**A target band gap among crystals that contain tantalum**

Calculations with LDA in VASP 6.6.1 are made, candidate by candidate, to find which of 9 crystals that contain tantalum reaches a band gap of 2.557 eV within 0.100 eV. The calculations were performed on structures relaxed in advance with PBE.

The mean atomic mass is already known for each candidate and is listed below.

```json
[
  {"candidate": "ZrTaC2", "structure": "P4/mmm", "mean atomic mass (u)": 74.0},
  {"candidate": "TaSi2BiO8", "structure": "I-4m2", "mean atomic mass (u)": 47.8},
  {"candidate": "Li2TaVO6", "structure": "R-3", "mean atomic mass (u)": 34.2},
  {"candidate": "HfTi2Ta3N6", "structure": "Pmm2", "mean atomic mass (u)": 75.1},
  {"candidate": "Ta2NbVO10", "structure": "Amm2", "mean atomic mass (u)": 47.6},
  {"candidate": "LuYTa2O8", "structure": "P2", "mean atomic mass (u)": 62.8},
  {"candidate": "Ta4BrN", "structure": "P4mm", "mean atomic mass (u)": 136.3},
  {"candidate": "Li2TaPO6", "structure": "R-3", "mean atomic mass (u)": 32.2},
  {"candidate": "LuTaSi2O8", "structure": "I-4m2", "mean atomic mass (u)": 45.0}
]
```

Earlier results for crystals that contain tantalum show that those with a higher mean atomic mass mostly have a smaller band gap. For crystals that contain tantalum, this is used to guide the choice. The search starts with TaSi2BiO8, which gives 1.633 eV. With the result too low, Li2TaPO6 is calculated next, as its mean atomic mass of 32.2 u is lower. The value obtained is 3.445 eV. A straight-line estimate through the last two results gives a mean atomic mass of about 39.8 u. The nearest remaining candidate, LuTaSi2O8 at 45.0 u, yields 3.365 eV. As the last value lies above the target, Ta2NbVO10, with a higher mean atomic mass of 47.6 u, follows. It yields 1.834 eV. No crystal was found. The mean atomic mass sought was narrowed to the range from 45.0 u to 47.6 u by the results and the guiding rule, and no untried candidate falls within it. The closest value, 1.834 eV, was recorded for Ta2NbVO10.